## Adjusting the pressure to reach a wanted lattice parameter a in Mg2TiSiO6 (R3)

Our target is a lattice parameter a of 4.9419 Å for Mg2TiSiO6 (R3), with a tolerance of 0.0030 Å. The quantity to vary is the pressure. Calculations are done with rigid-ion Morse in LAMMPS. Only the settings 0, 3, 6 and 9 GPa are available for the calculations.

The first run is at 0 GPa. It gives 4.9636 Å.
Physics helps here: pressure usually shortens the lattice parameters. The current value is too high. So we move to 3 GPa. Its result is 4.9406 Å.
The value matches the target within the tolerance. The search is complete after two runs.